# Searching among crystals that contain aluminium for a given elastic constant C33

Calculations with PBE+D3 in CP2K are used to search 10 crystals that contain aluminium for one whose elastic constant C33 comes to 91 GPa, allowing a deviation of 5 GPa, with one candidate calculated at a time.

For each of the candidates, the formation energy is known from previous calculations, as summarised in the table that follows.

| candidate | structure | formation energy (eV/atom) |
|---|---|---|
| Al3As2P | P3m1 | -0.54 |
| Al2SbAs | P-4m2 | -0.30 |
| Al3Sb2As | I-4m2 | -0.26 |
| AlInAsP | P3m1 | -0.36 |
| AlGa2As2P | I-4m2 | -0.44 |
| Al2AsP | R3m | -0.57 |
| AlBSbAs | R3m | 0.03 |
| AlBSbN | P-6m2 | 0.35 |
| AlIn2AsP2 | P3m1 | -0.34 |
| Al2GePbI2 | P3m1 | -0.24 |

Previous results for crystals that contain aluminium suggest an opposing trend: where the formation energy is higher, the elastic constant C33 is mostly lower, and the search draws on this.

1. The search begins with AlGa2As2P, whose elastic constant C33 comes out as 111 GPa.
2. With the value too high, the next choice is AlIn2AsP2, which has a higher formation energy of -0.34 eV/atom and gives 127 GPa.
3. The outcome for AlIn2AsP2 goes against the rule of thumb, since it lies further from the target, and so the formation energy cannot be all that matters. The search carries on. With the value too high, the next choice is Al2GePbI2, which has a higher formation energy of -0.24 eV/atom and gives 36 GPa.
4. A linear estimate from the two latest results gives a formation energy of about -0.30 eV/atom for the target, and Al2SbAs, which at -0.30 eV/atom comes nearest among the remaining crystals, gives 92 GPa.

It follows that this is the crystal being looked for, found after four runs.